## The biaxial strain in the (100) plane at which TiVO4 (Pnc2) reaches a target volume per atom

We ask at which biaxial strain in the (100) plane the volume per atom of TiVO4 (Pnc2) reaches 10.04 Å³, within 0.02 Å³. We answer this with MACE-MPA-0 calculations in MACE 0.3.16. Calculations are available only at -3.6, -2.4, -1.2 and 0 %.

We start at 0 %. This gives 10.47 Å³. The current result is too high. It is known that stretching a crystal usually gives it more volume. This points to -1.2 %, which yields 10.32 Å³. A straight line through the last two runs reaches the target near -3.4 %. The nearest available setting is -3.6 %. It gives 10.04 Å³. The search is complete after three runs, as this result lies within the tolerance.